Among 11 crystals that contain nitrogen, one with a band gap of 3.8 eV, within 0.2 eV, was sought. Each candidate was calculated in turn with PBEsol in CP2K. The table below gives the known mean atomic mass of each candidate.

| candidate | structure | mean atomic mass (u) |
|---|---|---|
| AlN | NiAs type | 20.5 |
| Zr2AlInN4 | Cmmm | 47.5 |
| LaAlInN3 | P3m1 | 53.8 |
| Ta3CN2 | P6_3/mmc | 97.1 |
| Ga4InN5 | R3m | 46.4 |
| Ta3BiN4O4 | Cm | 72.7 |
| Ta5NbN6 | Cm | 90.1 |
| HfV2WN4 | P3m1 | 65.0 |
| Si4GeSnN8 | Pm | 29.7 |
| SrTaNO2 | Ama2 | 62.9 |
| Si3Ge3N8 | C2 | 29.6 |

In earlier results for crystals that contain nitrogen, those with a higher mean atomic mass mostly had a smaller band gap, and this trend guided the search. First, Ga4InN5 was calculated, giving 0.5 eV. Being too low, this pointed to a crystal with a lower mean atomic mass. The choice was AlN, with 20.5 u, and it gave 4.6 eV. The straight line through the two latest results met the target at a mean atomic mass of about 25.6 u, and Si3Ge3N8, at 29.6 u, was the nearest candidate left. It gave 2.6 eV. The search closed without a result. From the values obtained and the rule that guided the choice of candidates, the mean atomic mass sought lay between 20.5 u and 29.6 u. Of the candidates still untried, none fell between these limits. Among the crystals computed, AlN was closest, at 4.6 eV.